**Mean nearest-neighbour distance of ZnHgF4 (Cmmm) as a function of thickness of a film with (100) faces**

Target: a mean nearest-neighbour distance of 2.108 Å (within 0.002 Å) for ZnHgF4 (Cmmm). The thickness of a film with (100) faces is varied and each setting is calculated with PBEsol+D3(BJ) in SIESTA. The answer is limited to the computed settings, which are 3.5, 7, 10.5 and 14 Å.

At 7 Å, the starting point, the result is 2.089 Å. The value is below the target. With one point the direction is unknown, so the next run is at 3.5 Å, giving 2.108 Å. With this run the target of 2.108 Å is reached within the tolerance, after two runs in all.